### Dependence of the transverse strain of TiWO5 (Pmm2) on strain along [100] under uniaxial stress

This search addresses the strain along [100] under uniaxial stress at which TiWO5 (Pmm2) attains a transverse strain of -0.42 % (tolerance 0.06 %), using Quantum ESPRESSO at the PBE level. Only the settings -2.4, -1.2, +1.2 and +2.4 % were accessible to the calculations.

An initial run at -1.2 % yields 0.42 %.

The value obtained so far was too high. Since a crystal that is stretched in one direction usually shrinks across it, the search was moved to +2.4 %, where -0.43 % was obtained. This result is within the tolerance, so the search was concluded.